A target maximum zone-centre phonon frequency without LO shift among crystals that contain silicon

The question here is which of 13 crystals that contain silicon has a maximum zone-centre phonon frequency without LO shift of 402.29 cm⁻¹, within 20.00 cm⁻¹. The maximum zone-centre phonon frequency without LO shift is calculated for one candidate at a time with PET-MAD-S 1.6 in UPET.

The table below lists the volume per atom of each candidate, taken from earlier calculations.

```
candidate   structure  volume per atom (Å³)
Si3Ge4Pb2C        R3m                  22.8
CdSiBi2          P3m1                  34.6
TiSiC2          P-4m2                  11.7
ZrNbSi4          Amm2                  15.7
Zr3Nb5Si8          Pm                  16.1
Zn2SiGeN4          Pc                  10.8
Si2GeSn          P3m1                  24.4
TaNbMo2Si4       Pmmm                  15.0
SiPbAs2         I-42d                  25.5
TaSiSnC          Pmm2                  16.8
Hf2Si3Ge4C        R3m                  17.8
Si3PbC4          Pmm2                  12.1
Zr8Si7Ge         C2/m                  18.6
```

The choice of the next candidate draws on earlier results for crystals that contain silicon: there, a larger volume per atom mostly accompanies a lower maximum zone-centre phonon frequency without LO shift.

A first calculation for Zr3Nb5Si8 yields 458.01 cm⁻¹. With the value too high, Hf2Si3Ge4C follows, having a larger volume per atom of 17.8 Å³. It gives 740.57 cm⁻¹. Contrary to expectation, the value for Hf2Si3Ge4C moves away from the target. Clearly volume per atom is not the only factor, and the search continues. Next comes SiPbAs2, chosen for its larger volume per atom of 25.5 Å³ because the last result was too high, and it yields 397.43 cm⁻¹. At 397.43 cm⁻¹, the result for SiPbAs2 meets the target. In all, three runs were needed.